The question is at which strain along [001] under uniaxial stress the density of Ta3W3N4 (P4mm) comes to 16.073 g/cm³, within 0.010 g/cm³. It is settled by PET-OMat-S calculations run in UPET. We can run at 0, +0.75, +1.5 and +2.25 %, nothing in between.

First run at +0.75 % gives 16.008 g/cm³.

Current result too low, and stretching a crystal usually lowers its density, so the search moves to 0 %. Result: 16.075 g/cm³.

Close enough to 16.073 g/cm³, and the search stops here.

Interpolated between runs, the point of exactly 16.073 g/cm³ lies near +0.022 %.